### How the band gap of Al2SeS (single layer) depends on biaxial strain in its plane

We want the biaxial strain in its plane at which Al2SeS (single layer) has a band gap of 1.83 eV, give or take 0.01 eV. I used WC in FLEUR MaX-R8.1 to find it. The structures were not relaxed with the method used here. That step was done with PBEsol. The runs are limited to 0, +1, +2 and +3 %.

I started at 0 %. That gives 2.00 eV. My first run sat at the very end of the available settings. Its value came out too high. So the search can only move in one direction. I ran +2 % next. The result is 1.89 eV. The linear estimate from the last two runs is about +3.1 %. I used +3 %, the closest setting, and got 1.83 eV. That result meets the target within the tolerance. No further runs are needed.